We want the density of GeSn3O8 (P2/m) to be 5.449 g/cm³, within 0.050 g/cm³, and vary the share of Sn replaced by Zr to get there. The calculations use PBEsol in SIESTA. Only the following settings can be run: 0, 33.3, 66.7 and 100 %.

We start at 33.3 % and obtain 6.149 g/cm³.

Too high. One run alone does not tell which way to move, so a second run follows at 66.7 %, giving 5.785 g/cm³.

From the last two results, a straight line meets the target at roughly 98 %. The run at 100 %, the closest available, gives 5.462 g/cm³.

The result falls within the tolerance. No further runs are needed.